Target: an elastic constant C33 of 180 GPa, within 6 GPa. Candidates: 13 crystals that contain lithium. Each is calculated in turn with PET-OMat-S in UPET.

The volume per atom of each candidate is known from earlier calculations. The table lists them.

| candidate | structure | volume per atom (Å³) |
|---|---|---|
| SrLiGaP2 | I-4m2 | 20.049 |
| Li2InBS4 | I-4 | 19.099 |
| BaCaLi2As2 | P-3m1 | 23.942 |
| LiAlSe2 | R3m | 23.709 |
| LiY3Mg2Pd2 | R-3m | 23.947 |
| Li3NbO4 | I-42m | 11.831 |
| Li4InAgPb2 | R-3m | 19.720 |
| Li4Cr3NiO8 | R-3m | 9.052 |
| LiAu2 | CdI2 type | 16.494 |
| Li4In2CoAg | R3m | 16.317 |
| LiInS2 | R3m | 23.439 |
| Li3Cu5 | P3m1 | 12.626 |
| LiAl3Ni12 | P4/mmm | 11.118 |

For crystals that contain lithium, earlier results indicate that the elastic constant C33 is mostly lower where the volume per atom is larger. The search uses this to decide which candidate to try. The search starts with LiInS2. The result is 45 GPa. Below the target. A smaller volume per atom is needed, so Li4Cr3NiO8 comes next, with 9.052 Å³. Its result is 183 GPa. This is the one that was looked for, with the target of 180 GPa met.